# In2O3 (R-3c): setting the maximum gap near the Fermi level by adjusting the share of In replaced by Au

The question was at which share of In replaced by Au the maximum gap near the Fermi level of In2O3 (R-3c) reaches 1.609 eV, to within 0.010 eV. I've tried to answer it with HSE06 calculations in the unnamed code. I should mention that I'm limited to 0, 3.57, 6.25 and 25 %, and runs at any other setting aren't possible.

I started at 25 %, which gave 1.522 eV.

The first run used a setting at one end of the range, and its result was too low. That leaves only the settings on one side, so I tried 6.25 % next, which gave 1.612 eV. That falls within the tolerance, so no further runs were needed.